### Finding the biaxial strain in the (100) plane for a set mean nearest-neighbour distance in Zr2HfTiSe8 (P2/m)

This entry finds the biaxial strain in the (100) plane at which the mean nearest-neighbour distance of Zr2HfTiSe8 (P2/m) reaches 2.633 Å, within 0.001 Å. Calculations with r2SCAN+D3(BJ) in VASP supply each value. Only the settings -1, -0.5, 0, +0.5 and +1 % are available for this search.

The first run, at 0 %, gives 2.625 Å. So far the result is too low, and stretching a crystal usually moves its atoms apart. The next run therefore uses +0.5 % and yields 2.629 Å. By a linear estimate from the last two runs, the target lies at about +1.00 %. At the nearest setting, +1 %, the result is 2.633 Å. This result is close enough to 2.633 Å, and the search ends after three runs.

The table below lists every run described above, in the order of execution.

| strain (%) | mean nearest-neighbour distance (Å) |
|---|---|
| 0 | 2.625 |
| 0.5 | 2.629 |
| 1 | 2.633 |